Choosing the share of O replaced by N for a wanted lattice parameter a of BaSrTi2O6 (P4mm)

Target: a lattice parameter a of 3.929 Å for BaSrTi2O6 (P4mm), within 0.001 Å. The share of O replaced by N is varied in PBEsol runs with VASP. We can run at 0, 4.17, 8.33 and 16.67 % only.

At 4.17 %, the first run gives 3.936 Å. This is above the target. With a single run the direction is unclear, so 8.33 % is tried next: 3.940 Å. Since the last step led away from the target, 0 % on the other side is tried next and gives 3.929 Å. The target, 3.929 Å, is reached within tolerance, so the search ends here after three runs.